The question here is which of the 9 sheets that contain indium comes to an interlayer binding energy of 0.4865 J/m², to within 0.0020 J/m². Calculations are done one candidate at a time, with PET-OMAD-S+D3(BJ) in UPET. The candidates and their layer spacings, as obtained in earlier calculations, are as follows:

\begin{tabular}{lrr}
\hline
candidate & form & layer spacing (Å) \\
\hline
GaInTe2 & parallel, Te over a hollow & 8.242 \\
GaInSe2 & parallel, Se over Ga & 7.908 \\
InBiTe2Se & parallel, Te over In & 9.615 \\
InTe & turned 180°, Te over In & 8.518 \\
In2S3 & parallel, S over a deeper S & 8.566 \\
GaInTeSe & parallel, Se over Ga & 8.044 \\
GaInS2 & parallel, S over Ga & 7.672 \\
In2SeS & turned 180°, S over In & 7.989 \\
InSe & parallel, Se over a hollow & 8.058 \\
\hline
\end{tabular}

Earlier results for sheets that contain indium show that those with a larger layer spacing mostly have a higher interlayer binding energy, and this guided the choice of candidates. A first calculation for GaInSe2 returns 0.4791 J/m². To bring the value up, a candidate with a larger layer spacing is needed. In2SeS, whose layer spacing is 7.989 Å, gives 0.4650 J/m². The rule of thumb fails for In2SeS: its result is further from the target than before. Layer spacing therefore cannot be the only factor, and the search continues. As the result falls short of the target, the next candidate has a larger layer spacing. GaInTe2 (8.242 Å) yields 0.4971 J/m². Taking the last two results as points on a straight line places the target at a layer spacing near 8.158 Å. With 8.058 Å, InSe is the nearest remaining candidate. It gives 0.4867 J/m². InSe gives 0.4867 J/m² and so meets the target. In all, four runs were needed.